# Finding the strain along [100] under uniaxial stress that gives Pb6TeSe2S3 (P2/m) the wanted volume per atom

The aim is to find the strain along [100] under uniaxial stress at which Pb6TeSe2S3 (P2/m) reaches a volume per atom of 27.695 Å³, to within 0.010 Å³. We use PBEsol calculations, run in Quantum ESPRESSO 7.5. We can only run the calculation at -3, -2, -1 and 0 %.

To begin with, we calculate at 0 % and get 27.884 Å³. So far the result is too high. We know that stretching a crystal usually gives it more volume, and that points the search toward -2 %. The run with -2 % gave 27.691 Å³. That is inside the tolerance for a target of 27.695 Å³, so we stop after two runs. An interpolation between the runs suggests that exactly 27.695 Å³ corresponds to about -1.96 %.